The search covers 11 crystals of space group P-4m2, with the goal of an effective hole mass of 0.57 mₑ within 0.01 mₑ. One candidate at a time is calculated with LAK, run in VASP 6.6.1. The minimum direct gap of each candidate is already known from earlier calculations and is listed in the table below.

\begin{tabular}{lr}
\hline
candidate & minimum direct gap (eV) \\
\hline
GaAlAs2 & 1.72 \\
MgZnSe2 & 2.75 \\
GaAlP2 & 2.45 \\
B2PN & 1.13 \\
GaAlN2 & 3.63 \\
GaAlSb2 & 0.85 \\
Zn2TeSe & 1.69 \\
YGaN2 & 2.30 \\
GaInP2 & 1.64 \\
InBN2 & 1.26 \\
GaInN2 & 0.82 \\
\hline
\end{tabular}

Earlier results for crystals of space group P-4m2 show that those with a larger minimum direct gap mostly have a larger effective hole mass. This trend guides the choice of the next candidate. The first candidate is B2PN, and its effective hole mass comes out as 0.29 mₑ. Since the last result is too low, GaAlAs2 is chosen next for its larger minimum direct gap of 1.72 eV. The calculation gives 0.21 mₑ. Against the rule of thumb, GaAlAs2 gave a value further from the target. The minimum direct gap alone does not decide the outcome, and the search goes on. Since the last result is too low, GaAlP2 is chosen next for its larger minimum direct gap of 2.45 eV. The calculation gives 0.32 mₑ. As the result falls short of the target, we turn to a crystal with a larger minimum direct gap, namely MgZnSe2 (2.75 eV), which yields 0.45 mₑ. The result lies below the target, so the next choice is GaAlN2, with a larger minimum direct gap of 3.63 eV. This gives 0.56 mₑ. That value is close enough to the target of 0.57 mₑ, so this crystal is the one sought.